## AlBP2 (P3m1): finding the strain along [1-100] under uniaxial stress that gives a wanted mean nearest-neighbour distance

The aim here is to find the strain along [1-100] under uniaxial stress at which AlBP2 (P3m1) has a mean nearest-neighbour distance of 2.0799 Å, to within 0.0020 Å. The runs were done with PBE in VASP. Calculations are available only at the following settings: -3, -1.5, 0, +1.5 and +3 %.

The search begins at 0 %, which gives 2.0931 Å. The value so far is too high. Since stretching a crystal usually moves its atoms apart, the next setting to try is -1.5 %, which gives 2.0835 Å. The last step went the right way but not far enough, so the next run is at -3 %, further on. It gives 2.0747 Å. The search ends without a match. Settings -3 % and -1.5 % sit next to each other and bracket the target of 2.0799 Å, yet both miss it by more than the tolerance. Of the two, -1.5 % comes closest at 2.0835 Å, and linear interpolation puts the target at roughly -2.1 %.